## Setting the pressure to obtain a given volume per atom for ZrNi2Si2 (I4/mmm)

For ZrNi2Si2 (I4/mmm), we search for the pressure that gives a volume per atom of 12.76 Å³, within 0.02 Å³, using LDA as implemented in ABINIT. We compute this quantity only at 0, 2.5, 5 and 7.5 GPa.

At 0 GPa, the calculation yields 13.07 Å³. Because pressure lowers the volume per atom and the present value is too high, we choose 5 GPa as the next setting. It gives 12.75 Å³. This run satisfies the tolerance and completes the search.